# The longitudinal speed of sound of crystals that contain hydrogen: a search for a set value

Which of 11 crystals that contain hydrogen has a longitudinal speed of sound of 7.06 km/s, within 0.20 km/s? We calculate the longitudinal speed of sound for one candidate at a time, with PET-OMAD-S in UPET 0.3.1.

Below is the volume per atom of each candidate, as found in earlier calculations.

```
candidate	volume per atom (Å³)
CaH2 (fluorite)	12.74
GaHO2 (Pmn2_1)	7.85
ScH2 (fluorite)	8.79
TiNbH4 (P4/mmm)	7.28
AlHO2 (Pmn2_1)	7.01
SrGaSnH (P3m1)	21.15
Na2HF (P4/mmm)	13.05
RbKH2 (R-3m)	24.16
K2HCl (P4/mmm)	27.91
ZrH2 (I4/mmm)	8.93
CaGaSiH (P3m1)	16.45
```

Earlier results hold a useful hint for crystals that contain hydrogen. Those with a larger volume per atom tend to have a lower longitudinal speed of sound. So the volume per atom guides the search.

The first candidate is CaGaSiH. Its longitudinal speed of sound comes out as 5.54 km/s. Too low. We need a smaller volume per atom, so we take CaH2 (12.74 Å³). It gives 7.02 km/s. With this crystal the search is complete.